### Searching crystals that contain platinum for a target maximum zone-centre phonon frequency without LO shift

Here the question is which of 14 crystals that contain platinum gives a maximum zone-centre phonon frequency without LO shift of 190.28 cm⁻¹. A deviation of 7.00 cm⁻¹ is allowed. The maximum zone-centre phonon frequency without LO shift is calculated candidate by candidate, using PET-OMat-S in UPET.

The table lists the mean atomic mass of each candidate. These values are already known.

| candidate | mean atomic mass (u) |
|---|---|
| MgTiPt2 (P4/mmm) | 115.6 |
| SrPt2O6 (P-31m) | 63.8 |
| LuFePt (Imma) | 142.0 |
| TiPtSi2 (Pmc2_1) | 74.8 |
| PtRuSiGe (P4mm) | 99.2 |
| Ni2Pt2Si3Ge (P4mm) | 83.1 |
| AlCoNiPt (Pmm2) | 84.9 |
| PdPt3 (Pmmm) | 172.9 |
| LaPt2SiGe (Pmm2) | 126.0 |
| Fe5Co2PdPt2 (P4/mmm) | 89.4 |
| TiPdPt2Si4 (Pm) | 82.1 |
| Fe6CoPt (Amm2) | 73.6 |
| NiPtRuSi6 (P3m1) | 58.2 |
| Co2NiPt (C2/m) | 92.9 |

Among crystals that contain platinum, a higher mean atomic mass mostly goes with a lower maximum zone-centre phonon frequency without LO shift. Earlier results show this. We use it to pick the next candidate. The first candidate is LuFePt. Its maximum zone-centre phonon frequency without LO shift comes out at 270.65 cm⁻¹. Too high. The next candidate needs a higher mean atomic mass. That is PdPt3, at 172.9 u. Its result is 192.13 cm⁻¹. This is the crystal we were looking for.